# Minimum direct gap of FeC5O5 (C2/c) as a function of pressure

At which pressure does the minimum direct gap of FeC5O5 (C2/c) reach 3.276 eV, within 0.006 eV? Calculations with rVV10 in VASP 6.6.1 answer this question. Calculations can only be run at 0, 1, 2 and 3 GPa.

At 0 GPa, the first run gives 3.367 eV. A value that is too high, from a first run at an extreme setting, leaves settings on one side only. Next in line was 1 GPa, which gave 3.308 eV. The last two runs, joined by a straight line, point to about 1.5 GPa. Taking the nearest setting, 2 GPa, gives 3.273 eV. Since the result falls within the tolerance of the target, the search ends.

All runs described above are listed below in the order in which they were made.

| pressure (GPa) | minimum direct gap (eV) |
|---|---|
| 0 | 3.367 |
| 1 | 3.308 |
| 2 | 3.273 |